We look for the strain along [100] under uniaxial stress that brings the uniaxial stress of Sr2TiNbO6 (P4/mmm) to -3.97 GPa, to within 0.80 GPa, with SevenNet-0 calculations run in SevenNet 0.13.0. Only -3, -1.5, +1.5 and +3 % are available as settings for the runs.

The first run, at -3 %, gives -8.77 GPa. The value so far is too low. Since more stretching needs more tensile stress, the next setting is +1.5 %, which gives 3.47 GPa.

A straight line through the last two runs reaches the target near -1.2 %. The nearest available setting is -1.5 %, which gives -4.07 GPa. The result is close enough to -3.97 GPa, and the search ends here.